# Finding a crystal with a given band gap among crystals with the spinel structure that contain selenium

We want a crystal among 10 crystals with the spinel structure that contain selenium whose band gap is 0.792 eV to within 0.050 eV. Each candidate is calculated separately with PBE in VASP. Known volumes per atom from earlier calculations, one per candidate:

| candidate | volume per atom (Å³) |
|---|---|
| CaY2Se4 | 31.055 |
| V2ZnSe4 | 21.453 |
| Y2ZnSe4 | 27.375 |
| Co2CuSe4 | 18.011 |
| Y2CdSe4 | 29.351 |
| Cr2CdSe4 | 22.913 |
| Al2CdSe4 | 23.535 |
| Ga2CdSe4 | 24.489 |
| Y2MgSe4 | 28.467 |
| MgCr2Se4 | 22.224 |

Earlier results for crystals with the spinel structure that contain selenium show that those with a larger volume per atom mostly have a larger band gap. This guides the choice.

The search starts with Al2CdSe4, which yields 1.241 eV. The result lies above the target. A crystal with a smaller volume per atom comes next, MgCr2Se4 (22.224 Å³), and gives 0.807 eV. That matches the target of 0.792 eV, and the search among the crystals stops here.